Controlling the effective hole mass of Al2GaN3 (P6_3mc) through the shear strain between [1-100] and [0001]

Calculations with PBE+D4 in VASP were used to establish the shear strain between [1-100] and [0001] at which Al2GaN3 (P6_3mc) attained an effective hole mass of 0.792 mₑ, with a tolerance of 0.001 mₑ. The geometries used here were taken from earlier relaxations with PBE. The grid of settings comprised 0, +1.8, +3.6 and +5.4 % only.

The first run, at +3.6 %, gave 0.779 mₑ.

Since the value was below the target and one run gave no indication of direction, a second calculation was performed at +5.4 %, yielding 0.686 mₑ.

As the last step had increased the distance to the target, the next run was made at 0 % instead, with the result 0.794 mₑ.

The runs at 0 % and +3.6 % lay on either side of the target. The next calculation, at +1.8 %, gave 0.792 mₑ.

This lay close enough to the target of 0.792 mₑ, and the search stopped after four runs.